This part looks for a crystal among 10 crystals that contain iron whose maximum zone-centre phonon frequency without LO shift is 283.79 cm⁻¹, with a tolerance of 20.00 cm⁻¹. Candidates are calculated one after the other with SevenNet-0, using SevenNet.

For every candidate, the mean atomic mass is already available, as shown below.

| candidate | structure | mean atomic mass (u) |
|---|---|---|
| NbFeSn2O6 | P4/mmm | 48.2 |
| FeCo2Pd | P4mm | 70.0 |
| Fe8CoNi3 | P-3m1 | 56.8 |
| InFeO3 | R32 | 43.7 |
| Mn2FeSnC | P4/mmm | 59.3 |
| MnFe2Ni2Pt3 | Pmm2 | 108.7 |
| FeNi6Cu | Cmmm | 58.9 |
| Fe3Ni2Pt | Cmmm | 80.0 |
| LuFeAg2O4 | C2/m | 63.8 |
| Fe2Co3Pt3 | P-4m2 | 109.2 |

Earlier results for crystals that contain iron show that those with a higher mean atomic mass mostly have a lower value of the maximum zone-centre phonon frequency without LO shift. This was used to guide the choice of candidates.

1. The first calculation is for Fe2Co3Pt3 and gives 188.16 cm⁻¹.
2. The value is too low. The next choice is therefore MnFe2Ni2Pt3, which has a lower mean atomic mass of 108.7 u, and its result is 198.78 cm⁻¹.
3. The result lies below the target, so FeCo2Pd is tried next, as its mean atomic mass is lower (70.0 u). It gives 285.49 cm⁻¹.

With this value inside the tolerance, this crystal is the one that was looked for.